We need the biaxial strain in the (001) plane that brings the volume per atom of ZnCu2GeTe4 (I-42m) to 28.105 Å³, within 0.008 Å³. Runs are made with CHGNet 0.3.0 in the chgnet package. We can run at -0.5, 0, +0.5 and +1 % and at no other setting.

First run, at +1 %: 28.129 Å³.

The value so far is too high. Since stretching a crystal usually gives it more volume, the next setting is +0.5 %. It gives 28.091 Å³. No setting meets the tolerance. The target 28.105 Å³ lies between the results for +0.5 % and +1 %, two neighbouring settings. Neither is close enough. The nearest is +0.5 %, with 28.091 Å³. A straight line between the two results reaches the target at about +0.68 %.